Target volume per atom of MgSiAs2 (R-3m) via control of biaxial strain in the (0001) plane

This search determines the biaxial strain in the (0001) plane that brings the volume per atom of MgSiAs2 (R-3m) to 20.353 Å³, within 0.040 Å³. Calculations use PBE and are performed in SIESTA. Runs are available only at the following settings: 0, +1, +2 and +3 %.

The first run is made at 0 % and gives 19.637 Å³.

Because stretching a crystal usually gives it more volume, and the value obtained so far is too low, the search moves to +2 %. This run gives 20.126 Å³.

Assuming a linear dependence between the last two runs gives +2.9 %. The closest setting available, +3 %, yields 20.339 Å³.

This value lies within the tolerance around the target of 20.353 Å³, so the search stops here.